At which share of Bi replaced by As does the volume per atom of Bi4Te3 (C2/m) come to 24.366 Å³, within 0.400 Å³? Calculations with SG4, performed in VASP 6.6.1, are used to answer this. Calculations are available only at the following settings: 0, 37.5, 62.5, 75 and 100 %.

A first calculation at 75 % yields 26.548 Å³. This is above the target. As a single run does not show in which direction to move, a second run is made at 37.5 %. It gives 30.130 Å³.

From a straight line through the previous two points, the target should be reached at roughly 98 %. The next run, at 100 %, gives 24.379 Å³. This satisfies the tolerance, and the search is concluded.

For reference, the complete set of runs is tabulated below in the sequence in which they were carried out.

| share replaced (%) | volume per atom (Å³) |
|---|---|
| 75 | 26.548 |
| 37.5 | 30.130 |
| 100 | 24.379 |